## A search through crystals that contain carbon for a specific elastic constant C11

We have 11 crystals that contain carbon and want the one whose elastic constant C11 is 426.97 GPa, give or take 10.00 GPa. Each candidate is calculated separately with PET-OMat-S in UPET. Here are the formation energies of the candidates, taken from calculations done before:

```json
[
  {"candidate": "PtSiC", "structure": "half-Heusler", "formation energy (eV/atom)": 0.91},
  {"candidate": "Ti3Al2Mo3C4", "structure": "P3m1", "formation energy (eV/atom)": -0.51},
  {"candidate": "Hf2CrCN2", "structure": "P3m1", "formation energy (eV/atom)": -1.15},
  {"candidate": "Ti3CdC", "structure": "Pm-3m", "formation energy (eV/atom)": -0.48},
  {"candidate": "HfV2CN2", "structure": "I4/mmm", "formation energy (eV/atom)": -0.94},
  {"candidate": "Hf2W2C3", "structure": "R-3m", "formation energy (eV/atom)": -0.23},
  {"candidate": "TiNb4CN4", "structure": "R3m", "formation energy (eV/atom)": -1.02},
  {"candidate": "Si3Ge2PbC2", "structure": "P3m1", "formation energy (eV/atom)": 0.60},
  {"candidate": "Si3Ge3SnC", "structure": "R3m", "formation energy (eV/atom)": 0.27},
  {"candidate": "NbMoCN", "structure": "P3m1", "formation energy (eV/atom)": -0.40},
  {"candidate": "HfSiC2", "structure": "R3m", "formation energy (eV/atom)": -0.03}
]
```

For crystals that contain carbon, previous results suggest that the formation energy and the elastic constant C11 tend to move in opposite directions. So a candidate with a higher formation energy is likely to have a lower elastic constant C11. First up is Hf2CrCN2, with an elastic constant C11 of 462.17 GPa. The result is above the target, so I moved to a crystal with a higher formation energy, namely HfV2CN2 (-0.94 eV/atom). That gives 431.40 GPa. So this crystal is the one, found after two runs.